A band gap of 1.712 eV, within 0.010 eV, is targeted for GeS (single layer) by varying the biaxial strain in its plane. All runs were made in GPAW with PBE. Apart from -0.75, 0, +0.75 and +1.5 %, no settings are accessible to the runs.

At +0.75 %, a value of 1.804 eV is obtained. The value is above the target. Since a single run does not show which way to go, a second one was made at 0 %, giving 1.715 eV. The target of 1.712 eV is thus met within tolerance, and the search stops here.